Which share of P replaced by As brings the Young's modulus of AlGa2In2P5 (Cm) to 94.00 GPa? We accept results within 1.00 GPa. Each run is done with SevenNet at the SevenNet-l3i5 level. Runs are only possible at 0, 40, 60, 80 and 100 %.

At 60 %, the first calculation gives 81.50 GPa. We are below the target. With one point the direction is unclear, so the next run is at 80 %. It yields 76.55 GPa. A linear estimate from the last two points puts the target near 9 %. We run 0 %, the closest setting. It gives 93.90 GPa. This value is close enough to the target of 94.00 GPa. The search took three runs.